Finding a crystal with a specified shear modulus among crystals that contain erbium

This search looks for a shear modulus of 75.42 GPa, within 2.00 GPa, among 8 crystals that contain erbium. Each candidate is calculated in turn with MACE-MPA-0 in MACE 0.3.16.

Earlier calculations give the mean nearest-neighbour distance of each candidate, as listed below.

```
candidate	structure	mean nearest-neighbour distance (Å)
ErCoAuB2	I-4m2	2.1954
CsErS4	P4/nbm	2.4922
Er2ZnSi	P4/mmm	3.0268
ErNiRuSi2	I-4m2	2.4970
ErFeNiSi2	I-4m2	2.4345
ErCoCuB2	I-4m2	2.1676
ErCoAgB2	I-4m2	2.1719
ErBi2ClO4	P4/mmm	2.4096
```

The choice of candidates follows a trend in earlier results for crystals that contain erbium. There, a larger mean nearest-neighbour distance mostly comes with a lower shear modulus.

1. CsErS4 is calculated first. The result is 20.34 GPa.
2. The result undershoots. A smaller mean nearest-neighbour distance should help, so we take ErCoCuB2 (2.1676 Å). It returns 88.20 GPa.
3. We draw a straight line through the last two results. It places the target near a mean nearest-neighbour distance of 2.2287 Å. The nearest remaining candidate, ErCoAuB2 at 2.1954 Å, gives 77.31 GPa.

It matches 75.42 GPa within the tolerance. The search ends after three runs.